This search looks for the biaxial strain in the (0001) plane that brings the effective hole mass of YIn2BiO6 (P-3m1) to 1.77 mₑ within 0.01 mₑ. All runs use PBEsol in VASP. Only the settings 0, +1.5, +3 and +4.5 % were available for the runs.

Starting at 0 %, the calculation gives 1.69 mₑ.
Starting at the edge of the range produced a result that was too low. The search therefore continues on the one remaining side with +1.5 %, for which the calculation gives 1.71 mₑ.
The last step went the right way but not far enough, so the next run is at +3 %, further on. It gives 1.77 mₑ.
This is within the tolerance, and the search ends after three runs.